### Finding the pressure at which TaNb2N3 (C2/m) reaches a set lattice parameter c

Task: set the pressure so that the lattice parameter c of TaNb2N3 (C2/m) is 6.139 Å, within 0.004 Å. Method: PBEsol. Program: Quantum ESPRESSO 7.5. The choice of setting is limited to 0, 5, 10 and 15 GPa.

The first run, at 0 GPa, gives 6.192 Å. The value so far is too high. Since pressure usually shortens the lattice parameters, the next setting is 5 GPa. It gives 6.163 Å.

From the last two runs, a straight line puts the target at about 9.1 GPa. At 10 GPa, the closest setting, the run gives 6.138 Å. This lies within the tolerance. The search is complete after three runs.